At which pressure does Al2B3P2N3 (Cm) reach a lattice parameter b of 2.992 Å, within 0.005 Å? This is determined by calculations with r2SCAN in the unnamed plane-wave code. The data set contains runs at 0, 5, 10, 15 and 20 GPa and at no other settings.

Run 1: 0 GPa, result 3.070 Å. 10 GPa is chosen next. The value so far is too high, and pressure usually shortens the lattice parameters. The run with 10 GPa gives 3.016 Å.

Fitting a straight line to the last two results puts the target near 14.4 GPa. The run at 15 GPa, the closest available setting, gives 2.992 Å. That lies within the tolerance, so no further runs are made.

For reference, the complete list of runs follows, ordered by time of execution.

```
pressure (GPa)  b (Å)
0               3.070
10              3.016
15              2.992
```